## Determination of the share of As replaced by P at which InAs (zinc blende) attains a target Debye temperature

It was to be determined at which share of As replaced by P the Debye temperature of InAs (zinc blende) comes to 261 K within 3 K. Calculations were performed with MACE 0.3.16 at the MACE-MPA-0 level. For this search, computations are limited to the settings 0, 25, 50, 75 and 100 %.

A first calculation was made at 100 %, yielding 280 K.
A value above the target was obtained in the first run, which used a setting at one end of the range. The search is therefore continued on the one remaining side, with 75 %. The result is 260 K.
The target of 261 K is thus met within the tolerance, and the search is ended after two runs.
The setting at which exactly 261 K would be obtained is estimated by interpolation at about 76.2 %.